I want to find the biaxial strain in the (001) plane at which SiO2 (rutile) has an elastic constant C12 of 276.0 GPa, to within 6.0 GPa. The runs use PBEsol in Quantum ESPRESSO 7.5. The setup allows runs at -3, -2, -1 and 0 %, with no settings in between or beyond these.

Starting at 0 %, the calculation gives 200.3 GPa. The starting point was the extreme setting, and the value it produced was too low. Because no setting lies further out, the remaining candidates are all on one side. Running -1 % gives 239.3 GPa. The straight line through the two latest points crosses the target at roughly -1.9 %. At -2 %, the nearest setting, the value is 278.4 GPa. The target of 276.0 GPa is now met within the tolerance, so the search ends after three runs.